Goal: find the biaxial strain in the (110) plane at which GaInCdSe4 (I-4) has a volume per atom of 25.93 Å³, give or take 0.08 Å³. Method: PBEsol in SIESTA 5.4.2. Calculations were possible at -4.5, -3, -1.5 and 0 %, and at no other settings.

Starting at 0 % gives 27.03 Å³. Stretching a crystal usually gives it more volume. Given that the value is too high, -3 % is the sensible next setting, and it gives 25.95 Å³. This one is inside the tolerance, and the search ends with two runs.